## Looking among crystals that contain tin for a given elastic constant C44

Among 12 crystals that contain tin, I want the one whose elastic constant C44 comes to 17 GPa within 3 GPa. The elastic constant C44 is calculated with MACE-MPA-0+D3(BJ) in MACE, candidate by candidate.

For each candidate the formation energy is already known from earlier calculations, as follows.

| candidate | structure | formation energy (eV/atom) |
|---|---|---|
| GeSn2Se6 | P-31m | -0.330 |
| Zn4SiGeSn2O12 | R3 | -1.865 |
| MgZn3Si2Sn2O12 | R3 | -2.167 |
| Ce2CdSnO6 | R3 | -2.570 |
| Al2CdSnO6 | P-3m1 | -2.242 |
| BaSnO3 | cubic perovskite | -2.462 |
| ZnSnSe2 | R3m | -0.420 |
| ZnAl2SnO6 | P-3m1 | -2.326 |
| VSnS4 | P3m1 | -0.645 |
| Hg2GeSnP4 | I-4 | 0.052 |
| ZnSn7O8 | I4mm | -1.465 |
| TiSnSeS3 | P3m1 | -0.881 |

Earlier results for crystals that contain tin show that those with a higher formation energy mostly have a lower elastic constant C44. I use this to choose the next candidate.

The first crystal I calculate is ZnSnSe2, with an elastic constant C44 of 6 GPa. That is below the target. I move to a lower formation energy and take VSnS4 (-0.645 eV/atom), which gives 5 GPa. VSnS4 does not follow the guide: its result is further off. So formation energy is not the only thing that matters, and I continue. Since the value is too low, I pick TiSnSeS3, whose formation energy is lower at -0.881 eV/atom. Result: 9 GPa. Linear estimate: a formation energy of about -1.353 eV/atom. Among the remaining crystals ZnSn7O8 comes closest at -1.465 eV/atom. It gives 16 GPa. This is the crystal sought. Search finished after four runs.